Search among 12 crystals that contain germanium for one with a Grüneisen parameter of 0.941, with a tolerance of 0.060. The Grüneisen parameter of each candidate is calculated in turn, with PET-OMAD-S in UPET. Known formation energies of the candidates, taken from earlier calculations:

| candidate | structure | formation energy (eV/atom) |
|---|---|---|
| Si3Ge | Fmm2 | 0.1098 |
| Si5Ge | P3m1 | 0.0060 |
| Mg8SiGe3 | Pm-3m | -0.2557 |
| MgGeN2 | I-42d | -0.6863 |
| PdGe2 | fluorite | -0.2763 |
| Hf2Ge | I4/mcm | -0.7195 |
| SiGe2C | P-4m2 | 0.4550 |
| ZnCu2GeS4 | I-42m | -0.4928 |
| Mg8Ge3Sn | Pm-3m | -0.2579 |
| Si5Ge | I-4m2 | 0.0048 |
| CdGeP2 | I-42d | -0.0969 |
| SiGe2Pb | P-4m2 | 0.2085 |

Earlier results for crystals that contain germanium show that those with a higher formation energy mostly have a smaller Grüneisen parameter. This guides the choice among the candidates. First candidate: Si3Ge, with a Grüneisen parameter of 0.528. Below target, so the next pick is CdGeP2, whose formation energy, -0.0969 eV/atom, is lower. Result: 0.664. A linear estimate from the last two results places the target near a formation energy of -0.5179 eV/atom. The closest remaining candidate is ZnCu2GeS4 (-0.4928 eV/atom), which gives 0.911. That matches the target within tolerance, and the search ends with this crystal.